At what strain along [001] under uniaxial stress does the transverse strain of AlAs (zinc blende) reach 0.154 %, to within 0.030 %? In this example we answer that question with PBEsol calculations in GPAW. Each calculation has to use one of the settings listed here: -1, -0.5, +0.5 and +1 %.

A first run at +1 % returns -0.331 %.

With the value currently too low, we can use the fact that a crystal that is stretched in one direction usually shrinks across it. This points us to -0.5 %, which gives 0.169 %. That is close enough to the target of 0.154 %, and we can stop.